Searching crystals that contain potassium for a target mean nearest-neighbour distance

Among 9 crystals that contain potassium, we look for a mean nearest-neighbour distance of 2.1839 Å within 0.0400 Å, computing each candidate with PBEsol in VASP.

The following table gives the known mean atomic mass of each candidate:

```
candidate,mean atomic mass (u)
CsKY2Cd2N4 (I-42m),63
Cs2KScI6 (Fm-3m),111
KSrH3 (cubic perovskite),26
KLiNb2O6 (C2),33
KBrO4 (I4_1/a),30
KMnF3 (cubic perovskite),30
K2SiF6 (Fm-3m),24
K3SbTe4 (I-43m),94
K2GaAgF6 (Fm-3m),37
```

The choice follows a trend seen in earlier results for crystals that contain potassium. Those with a higher mean atomic mass mostly also have a larger mean nearest-neighbour distance.

The first candidate is KBrO4, and its mean nearest-neighbour distance comes out as 1.8380 Å. To raise the result, we pick CsKY2Cd2N4, whose mean atomic mass is higher at 63 u. The calculation gives 2.4411 Å. Too high. Next comes K2GaAgF6, with a lower mean atomic mass of 37 u. We obtain 2.1707 Å. With its value inside the tolerance around the target of 2.1839 Å, this crystal completes the search after three runs.